The task is to determine the strain along a shortest lattice vector under uniaxial stress that brings the work function of TaFeSe4 (single layer) to 5.110 eV, allowing a deviation of 0.005 eV. Each run is an r2SCAN calculation in the unnamed code. Consider only 0, +1.2, +2.4 and +3.6 %, since runs at any other setting are not possible here.

The first run, at 0 %, gives 5.013 eV. At the outermost setting the value is too low. The remaining candidates all lie on one side, and the next is +2.4 %. This run gives 5.081 eV.

A straight line through the last two runs reaches the target at about +3.4 %. The nearest available setting is +3.6 %, which gives 5.113 eV. Since this agrees with the target 5.110 eV within the tolerance, the search stops here.